The pressure at which TaNb3Bi4 (Pmm2) has a mean nearest-neighbour distance of 2.8734 Å (tolerance 0.0020 Å) is determined from a series of PBE calculations with GPAW. Calculations are available only at 0, 1.5, 3 and 6 GPa.

The search begins at 3 GPa with a result of 2.8622 Å. It is known that pressure usually brings the atoms closer together. As the value so far is too low, the search continued with 0 GPa. The result was 2.8842 Å.

The straight line through the previous two results meets the target at roughly 1.5 GPa, so the next run is at 1.5 GPa, the closest setting available. It gives 2.8729 Å. This is within the tolerance of the target, and the search ends.